# Searching crystals that contain rhodium for one with the wanted mean nearest-neighbour distance

The question was which of these 12 crystals that contain rhodium reaches a mean nearest-neighbour distance of 2.61 Å, give or take 0.02 Å. I worked through them one by one with PBE in the unnamed plane-wave code.

For guidance I used the known mean atomic mass of each candidate, given in this table.

```
candidate           mean atomic mass (u)
Mn2Rh2SbAs3 (Pm)                   82.78
NiCu2Rh (Pmm2)                     72.17
AuRhSn2 (P-3m1)                   134.32
TiAlRh2 (P4/mmm)                   70.17
CoNiCuRh (C2)                      71.02
LaLuRh6B4 (P6/mmm)                 81.22
CoRh (R-3m)                        80.92
Pt3RhO8 (P2/m)                     68.01
RhSn (NiAs type)                  110.81
LaRhO3 (R-3c)                      57.96
Cs4PtRhF12 (P-3m1)                 58.76
Rh3Mo (P6_3/mmc)                  101.17
```

For crystals that contain rhodium, previous results suggest that a higher mean atomic mass tends to mean a larger mean nearest-neighbour distance, and I picked candidates accordingly. I started with CoNiCuRh, whose mean nearest-neighbour distance came out at 2.50 Å. That was too low. I tried CoRh next, with a mean atomic mass of 80.92 u, which is higher, and found 2.61 Å. So this is the crystal I was looking for, and I stopped after two runs.